Searching crystals of space group I-4 for a crystal with a given band gap

Which of 10 crystals of space group I-4 has a band gap of 2.63 eV, within 0.10 eV? We calculate the band gap one candidate at a time with LDA in Quantum ESPRESSO. The crystal structures come from an earlier relaxation with PBEsol.

Each candidate comes with a known mean atomic mass, listed below.

| candidate | mean atomic mass (u) |
|---|---|
| AlAsO4 | 27.65 |
| Be2GeSnP4 | 41.66 |
| ZnInCdCuS4 | 60.55 |
| Ag2SnPbTe4 | 131.51 |
| Sc2AlGaN4 | 30.33 |
| ZnCu2SiS4 | 43.60 |
| Au2SnPbTe4 | 153.78 |
| HfSi4GeN8 | 33.97 |
| Al2GaInN4 | 36.82 |
| Ga2CuAgSe4 | 78.34 |

Earlier results for crystals of space group I-4 show that those with a higher mean atomic mass mostly have a smaller band gap, and this guides the choice.

The first candidate is Ga2CuAgSe4, and its band gap comes out at 0.00 eV. We are below the target and move to a lower mean atomic mass: AlAsO4, at 27.65 u, yields 4.34 eV. The linear estimate through the last two points is a mean atomic mass of 47.62 u. The nearest candidate still open is ZnCu2SiS4, with 43.60 u. The result is 1.54 eV. A linear estimate from the last two results suggests a mean atomic mass of roughly 37.39 u. The closest remaining candidate is Al2GaInN4, with 36.82 u, whose calculation yielded 2.07 eV. The result is too low, so we move to a crystal with a lower mean atomic mass: Sc2AlGaN4, with 30.33 u. It gives 2.67 eV. This is the crystal in question, and the search ends after five runs.